The 11 crystals that contain arsenic are searched for an effective electron mass of 0.079 mₑ, within 0.010 mₑ, by calculating one candidate at a time with PBEsol in GPAW. The table lists the band gap of each candidate, as obtained in earlier calculations.

```
candidate              band gap (eV)
MgCdAs2O7 (C2)                 2.263
LiZnAs (half-Heusler)          0.654
Al5GaSbAs5 (Pm)                0.744
In6AsP5 (Cm)                   0.421
Al2In2AsP3 (Fmm2)              1.276
Al3GaSb3As (Cm)                0.408
Al2SbAs (C222)                 1.054
Al8As5P3 (Pm)                  1.182
Zn3Al3AsP2S3 (Cm)              1.688
AlGaInAs3 (Pc)                 0.465
AlIn3AsP3 (Aem2)               0.846
```

Among crystals that contain arsenic, those with a larger band gap have mostly had a larger effective electron mass in earlier results, and the choice of candidates follows this.

The first candidate is MgCdAs2O7, with an effective electron mass of 0.336 mₑ.

To bring the value down, Al2SbAs with a smaller band gap (1.054 eV) is calculated next: 0.206 mₑ.

Too high. Next is In6AsP5, whose band gap is smaller at 0.421 eV, giving 0.034 mₑ.

A straight line through the last two points calls for a band gap of about 0.587 eV. LiZnAs, whose band gap is 0.654 eV, comes nearest and gives 0.052 mₑ.

By a straight line through the last two results, the target lies at a band gap of about 1.004 eV. AlIn3AsP3 (0.846 eV) is nearest and yields 0.074 mₑ.

With the result inside the tolerance of the target, this crystal is the one sought. The search took five runs.